Among 10 crystals of space group P6_3mc that contain sulfur, one with a minimum direct gap of 1.64 eV is sought, within 0.03 eV. The minimum direct gap comes from LDA runs in SIESTA, one candidate after the other. Earlier calculations give the volume per atom of each candidate:

```
candidate,volume per atom (Å³)
CuCSN,16.178
HfSeS,22.329
WSeS,18.242
WTeS,20.061
CdPbSeS,27.102
HfS2,20.987
SnS2,21.840
CdZnS2,21.438
MoSeS,18.245
HgPbSeS,27.402
```

For crystals of space group P6_3mc that contain sulfur, earlier results link a larger volume per atom to a smaller minimum direct gap in most cases, which helps pick the next candidate. For SnS2, the first candidate, the minimum direct gap comes out as 1.12 eV. The result falls short of the target, so a crystal with a smaller volume per atom follows. WSeS, with 18.242 Å³, gives 1.78 eV. A linear estimate from the last two results gives a volume per atom of about 19.005 Å³. The closest remaining candidate is MoSeS, with 18.245 Å³. It gives 1.63 eV. A match. Search finished after three runs.